Stillinger-Weber calculations in LAMMPS locate the strain along [0001] under uniaxial stress that gives Zn2TeS (R3m) a mean nearest-neighbour distance of 2.4374 Å, within 0.0004 Å. The setup permits calculations at -1.5, -1, -0.5 and 0 % and at no other settings.

A first calculation at -1 % returns 2.4345 Å.

The current result is too low, and stretching a crystal usually moves its atoms apart. The search therefore tries 0 % next and obtains 2.4401 Å.

The linear estimate from the last two runs puts the target near -0.48 %. We run the closest setting, -0.5 %, and get 2.4373 Å.

That meets the target of 2.4374 Å within the tolerance, and the search stops.